Here the goal is a band gap of 1.17 eV for SnO2 (rutile), within 0.01 eV, and the setting to vary is uniaxial strain along x. All runs use PBEsol in the unnamed plane-wave code. Keep in mind that calculations could only be done for -2.4, -1.8, -0.6 and 0 %.

A first run at 0 % yields 0.92 eV. With the first run at the end of the range already too low, the search could only move one way. Running −0.6 % gave 0.98 eV. Based on a straight line through the previous two runs, about −2.50 % should do it. Running at −2.4 %, the nearest option, gives 1.17 eV. With that, the target is met within tolerance and no further runs are needed.